We asked at which share of Ni replaced by Co the shear modulus of FeNi6Pt (Fm-3m) reaches 70.54 GPa, to within 0.90 GPa, and answered this with EAM calculations in LAMMPS. Runs could be performed only at 16.7, 50, 83.3 and 100 %.

A first run at 100 % gives 51.66 GPa. Because the first run was made at an extreme setting and its value came out too low, the search can move in one direction only. With 50 %, the result is 62.26 GPa. The linear estimate based on the last two runs is about 11 %. At 16.7 %, the nearest setting available, the result is 70.08 GPa. That result lies within the tolerance, so the search stops after three runs.